Searching crystals of space group R-3m for a chosen volume per atom

Candidate by candidate, MACE-MPA-0 calculations in MACE test 10 crystals of space group R-3m for a volume per atom within 0.50 Å³ of 11.91 Å³.

Below, each candidate appears with its known mean atomic mass.

```
candidate   mean atomic mass (u)
Li2ScTaCo4                  59.4
Cu5Pt                       85.5
Al2Ni3Cu3                   52.6
NbW4                       165.7
MgZn4O5                     36.6
TlBiSe2                    142.8
Gd2C                       108.8
AgPd                       107.1
Rh3Pb2Te2                  139.8
ZnGeO2                      42.5
```

In earlier results for crystals of space group R-3m, candidates whose mean atomic mass is higher mostly have a volume per atom that is larger. This guides which one the search tries. For MgZn4O5, the first candidate, the calculation returns 10.08 Å³. Since the value lies below the target, we choose Al2Ni3Cu3 for its higher mean atomic mass, 52.6 u. Its result is 11.92 Å³. With that, the search finds its crystal and ends.